## Screening crystals of space group C2/m by density

The question is which of 11 crystals of space group C2/m comes within 0.080 g/cm³ of a density of 4.522 g/cm³. Calculations with rigid-ion Morse in LAMMPS check one candidate at a time.

The table gives the known mean atomic mass of each candidate.

| candidate | mean atomic mass (u) |
|---|---|
| ZrSiGe2O8 | 33 |
| Al4SiO8 | 20 |
| TiSi3O8 | 22 |
| Zn2GeSnO6 | 42 |
| SiGeSn2O8 | 39 |
| TiZnO3 | 32 |
| MgMnO2 | 28 |
| ZrSi3O8 | 25 |
| Mg4Zn3O7 | 29 |
| Mg4ZrGeO8 | 28 |
| LiAlCo2O4 | 27 |

For crystals of space group C2/m, earlier results link a higher mean atomic mass to a higher density in most cases. The search uses this to pick candidates.

The first candidate is LiAlCo2O4, with a density of 5.191 g/cm³.

That is too high, so the next candidate has a lower mean atomic mass: TiSi3O8, at 22 u. It gives 4.067 g/cm³.

A linear estimate points to a mean atomic mass of roughly 24 u. The closest remaining candidate is ZrSi3O8, with 25 u. It yields 4.486 g/cm³.

This is the crystal sought. The search takes three runs in all.